The aim is to identify, among 13 crystals that contain iron, one with a Sommerfeld coefficient of 4.6 mJ/(K²·mol of atoms) within 0.8 mJ/(K²·mol of atoms), and to this end the candidates are calculated one at a time with PBEsol+DMFT in w2dynamics. Before these calculations were carried out, the crystal structures had been relaxed with a different method, r2SCAN. The DMFT results are for the paramagnetic state at 600 K. For each of the candidates, the quasiparticle mass enhancement is known from previous calculations, as summarised in the table that follows.

```
candidate,structure,mass enhancement
Sc2Al4FeGe2,I4/mmm,1.107
MnFe,P4/mmm,1.819
FeCo8Ni3,P-31m,2.287
Fe2S3,R-3c,1.438
Fe3As,Pm-3n,4.414
CaFePF,P4/nmm,1.418
Fe2SiGe,P2_1,1.689
Ga4FeIr3,Im-3m,1.202
YFeCo,Imma,3.134
ZrFeCo,Imma,2.100
FeGePb,Pbcm,4.046
AlFe5Si4,P4/mmm,1.259
FeGePb,P4/mbm,4.194
```

The choice of candidates is guided by earlier results for crystals that contain iron, in which the Sommerfeld coefficient is mostly larger where the quasiparticle mass enhancement is larger.

The first candidate is Fe2S3, and its Sommerfeld coefficient is calculated to be 1.4 mJ/(K²·mol of atoms).

Because the value is below the target, MnFe is tried next, since its quasiparticle mass enhancement of 1.819 is larger. It returns 5.8 mJ/(K²·mol of atoms).

Drawing a straight line through the two most recent results places the target near a quasiparticle mass enhancement of 1.715, so Fe2SiGe, the closest of those left at 1.689, is calculated next and yields 4.1 mJ/(K²·mol of atoms).

This is accordingly the crystal that the search set out to find.